## InCuO2 (R-3m): the share of In replaced by Sc for a given band gap

This search looks for the share of In replaced by Sc that gives InCuO2 (R-3m) a band gap of 0.9 eV ± 0.1 eV. The runs are made with LAK in VASP 6.6.1. The structures were relaxed with HSE06 before these calculations. Runs are possible only at 0, 33.3, 66.7 and 100 %.

A first calculation at 66.7 % yields 2.3 eV. The result is too high, and one run cannot show the direction. So the next run is at 0 %, which gives 0.9 eV. This is within the tolerance. The search ends.